**Tuning the density of AlGaIn2P4 (Cm) by biaxial strain in the (001) plane**

Task: find the biaxial strain in the (001) plane at which AlGaIn2P4 (Cm) has a density of 4.01 g/cm³ (tolerance 0.01 g/cm³). Calculations are run with GFN1-xTB in tblite. No settings other than -3, -2, -1 and 0 % can be run.

Starting at 0 %, a value of 3.92 g/cm³ is found. Result so far: too low. It is known that stretching a crystal usually lowers its density. Accordingly, -2 % was run next and gave 4.01 g/cm³. Result accepted: -2 % gives 4.01 g/cm³, after two runs in all.